The biaxial strain in the (111) plane is sought at which the density of Rb2MnF6 (Fm-3m) comes to 3.668 g/cm³ (tolerance 0.007 g/cm³). Method: PBEsol in GPAW. Runs are possible only at -1.6, -0.8, 0, +0.8 and +1.6 %.

Start at 0 %, which gives 3.723 g/cm³. The value is too high. Since stretching a crystal usually lowers its density, the next setting is +0.8 %, which gives 3.690 g/cm³. A linear estimate puts the target at about +1.33 %, so +1.6 % is next and gives 3.656 g/cm³. Result: no setting found. 3.668 g/cm³ falls between the values for +0.8 % and +1.6 %. Closest: +1.6 % (3.656 g/cm³). Straight-line estimate: about +1.32 %.

Each run described so far appears below, first to last.

```
strain (%)  density (g/cm³)
0                     3.723
0.8                   3.690
1.6                   3.656
```